I look for the thickness of a film with (110) faces at which the minimum direct gap of ZnO (zinc blende) comes to 1.602 eV, within 0.020 eV, using PBE+D3(BJ)+U in VASP 6.6.1. All structures come from an earlier relaxation with PBE. Only the settings 4.9, 6.5, 8.2 and 9.8 Å can be calculated here.

At 8.2 Å, the first result is 1.700 eV. That is too high, and from one run I cannot tell which way to go, so I make a second run at 4.9 Å. It gives 1.948 eV.

I turn to the other side with 9.8 Å, as the last step went the wrong way. This gives 1.602 eV. This falls within the tolerance, so I ended the search.